**Which of the crystals of space group R3m has the wanted band gap?**

Among 10 crystals of space group R3m, the one with a band gap of 0.9 eV is to be found, to within 0.1 eV. The candidates are calculated one at a time in ABINIT with LDA. The structures were not relaxed in these calculations. They had already been relaxed with rev-vdW-DF2.

For all candidates, the mean atomic mass is known in advance. It is given in the table below.

```json
[
  {"candidate": "SnPbI2Br2", "mean atomic mass (u)": 123},
  {"candidate": "NaPO3", "mean atomic mass (u)": 20},
  {"candidate": "CuPbTeS", "mean atomic mass (u)": 108},
  {"candidate": "AlBN2", "mean atomic mass (u)": 16},
  {"candidate": "SrSnI2Br2", "mean atomic mass (u)": 103},
  {"candidate": "InPO3", "mean atomic mass (u)": 39},
  {"candidate": "BePbTeS", "mean atomic mass (u)": 94},
  {"candidate": "WS2", "mean atomic mass (u)": 83},
  {"candidate": "BSbN2", "mean atomic mass (u)": 40},
  {"candidate": "ScBN2", "mean atomic mass (u)": 21}
]
```

Earlier results for crystals of space group R3m show that those with a higher mean atomic mass mostly have a smaller band gap. This is used to guide the choice of the next candidate.

To begin with, the band gap of CuPbTeS is calculated. It is 0.0 eV. The result lies below the target. For this reason WS2 is taken next, as its mean atomic mass is lower (83 u). A value of 0.9 eV is obtained. This result lies within the tolerance, and the search among the crystals is stopped here after two runs.